My aim was to find a crystal among 13 crystals that contain carbon with a formation energy of 0.4815 eV/atom, allowing a deviation of 0.0400 eV/atom. Each candidate was calculated separately with PBEsol in GPAW. The table below lists the volume per atom of each candidate, taken from earlier calculations.

```
candidate           volume per atom (Å³)
Ti3AlC (Pm-3m)                      14.2
SiSn2C (Pmm2)                       20.0
Si4Ge2SnC (Pm)                      19.3
TaSi5SnC5 (P3m1)                    12.6
TiSnC2 (P-4m2)                      14.4
Ti2W3CN4 (P3m1)                      9.9
Ta3Mo3Si2C4 (P3m1)                  12.2
CdNi3C (Pm-3m)                      11.0
HfTaSnC (P3m1)                      19.0
Al4SeC2S (I-4)                      15.9
Ti2PbCN2 (P3m1)                     12.2
Si6GeC3 (Cm)                        14.2
TiCr3Al2C2 (P3m1)                   11.4
```

Earlier results for crystals that contain carbon show that those with a larger volume per atom mostly have a higher formation energy. I used this to guide my choice. The search started with TiCr3Al2C2, whose formation energy turned out to be -0.3548 eV/atom. This was too low, so I chose a crystal with a larger volume per atom next: Al4SeC2S, whose volume per atom is 15.9 Å³. It gave -0.4808 eV/atom. With Al4SeC2S, the search moved away from the target instead of closer, so the volume per atom is not all that counts. I still went on with the search. Since the result was below the target, I moved to a larger volume per atom and tried SiSn2C (20.0 Å³), which gave 0.4548 eV/atom. This crystal is the one I was looking for, so the search ended there.